Which of 13 crystals of space group P3m1 has an effective electron mass of 0.082 mₑ, within 0.010 mₑ? We calculate the effective electron mass with PBE+D3 in GPAW 26.7.0, one candidate at a time. The table below collects the minimum direct gap of the candidates, taken from earlier calculations.

```
candidate  minimum direct gap (eV)
Al2InP3                       1.86
Ca2CdHgS4                     0.99
In4Se3S                       0.36
MgZnPI                        0.82
Al2InAs3                      0.78
GaAlP2                        1.71
Cd2PbTe3                      1.18
ZnSiN2                        0.69
Ga4Te3S                       0.56
AlGaTe2                       0.91
InAlN2                        0.93
GaAlN2                        2.69
Al2InSb3                      0.62
```

Earlier results for crystals of space group P3m1 show that those with a larger minimum direct gap mostly have a larger effective electron mass. We use this to guide the choice of the next candidate.

1. The search starts with Ca2CdHgS4, which gives 0.162 mₑ.
2. The value lies above the target. We therefore choose a crystal with a smaller minimum direct gap, namely Ga4Te3S (0.56 eV), which gives 0.224 mₑ.
3. With Ga4Te3S, the value moved away from the target. The rule of thumb does not hold here, which means the minimum direct gap is not all that counts. We continue. Since the result is above the target, we look for a smaller minimum direct gap. In4Se3S, at 0.36 eV, gives 0.084 mₑ.

The search ends here, as this crystal matches what we were looking for.